At which biaxial strain in the (100) plane does MgB2H8 (P4_2nm) reach an in-plane stress of 0.232 GPa, to within 0.040 GPa? This is settled by r2SCAN calculations run in VASP 6.6.1. We can run at -1, -0.5, +0.5 and +1 %, with nothing in between.

Run 1, at +1 %, comes out at 0.387 GPa.

Result too high at this point. It is known that more stretching needs more tensile stress. Following that, +0.5 % was tried and gave 0.214 GPa. That is within tolerance, so the search stops here.